For Zn2CdHgS4 (P3m1), I searched for the share of Zn replaced by Be that gives a volume per atom of 19.225 Å³ within 0.200 Å³, using PET-OMat-S+D3(BJ) in UPET 0.3.1. There are no runs outside 0, 33.3, 50, 83.3 and 100 %, so intermediate settings cannot be checked.

At 33.3 % the result is 21.235 Å³.

Too high. With a single point the direction is unknown, so a second run at 50 %: 20.713 Å³.

A straight line through the last two runs hits the target at about 98 %. The nearest available setting is 100 %, which gives 19.227 Å³.

That is close enough to 19.225 Å³ to be within the tolerance, so no further runs are needed.